We asked at which pressure the density of Al4C3 (R-3m) reaches 3.061 g/cm³, to within 0.020 g/cm³, and answered this with PBEsol calculations in VASP 6.6.1. The setting can take only the values 0, 5, 10, 15 and 20 GPa, and no other values were available for the calculations.

A first run at 10 GPa gives 3.139 g/cm³. Our value is too high. We know that pressure raises the density, so the next setting to try is 5 GPa, and it yields 3.059 g/cm³.

This is within the tolerance of the target, and the search ends here. Interpolation between the runs suggests that the value equals 3.061 g/cm³ at about 5.12 GPa.